**Volume per atom of Sn4Se3S5 (Cm) as a function of pressure**

For Sn4Se3S5 (Cm), the volume per atom is to be brought to 22.5 Å³, within 0.1 Å³, by choice of pressure. Each run is a calculation with PBE+D3(BJ) in the unnamed code. Runs can be carried out at 0, 1, 2 and 4 GPa and at no other setting.

The search begins at 0 GPa, where the value is 23.8 Å³. The current result is too high. It is known that pressure lowers the volume per atom. The search therefore moves to 1 GPa, which yields 23.1 Å³. A line through the last two points meets the target at about 1.9 GPa. The run at 2 GPa, the nearest setting, yields 22.5 Å³. The tolerance is met, so no further run is needed.